### A search of crystals of space group Cm for a specified maximum zone-centre phonon frequency without LO shift

Using MACE-MPA-0 in MACE, the maximum zone-centre phonon frequency without LO shift is calculated for one candidate after another, in order to find which of 15 crystals of space group Cm reaches 1001 cm⁻¹ within 30 cm⁻¹. The mean nearest-neighbour distance of each candidate is known from earlier calculations and is listed below.

| candidate | mean nearest-neighbour distance (Å) |
|---|---|
| Sb4Te5Se | 3.00 |
| Si5Sn2Pb | 2.49 |
| MgHg5O6 | 2.19 |
| AlGa2In3As6 | 2.55 |
| Zn5FeO6 | 2.01 |
| AlGa2In3P6 | 2.45 |
| Ni3Sn2Bi2 | 2.67 |
| Ga3B3AsN5 | 1.65 |
| Co5Pd3Si8 | 2.30 |
| In3AsP2 | 2.60 |
| TaMo2Si5Ge | 2.61 |
| Nb3Si4Ge2C5 | 1.98 |
| B2SbN3 | 1.55 |
| Mg3Zn2CuO6 | 1.98 |
| AlGa2In3Sb6 | 2.74 |

The choice is guided by earlier results for crystals of space group Cm: where the mean nearest-neighbour distance is larger, the maximum zone-centre phonon frequency without LO shift mostly takes a smaller value.

For Mg3Zn2CuO6, the first candidate, the calculation gives 549 cm⁻¹. The value is too low. Taking B2SbN3 next, whose mean nearest-neighbour distance is 1.55 Å and thus smaller, gives 1019 cm⁻¹. The search is thus complete: this crystal meets the requirement within the tolerance.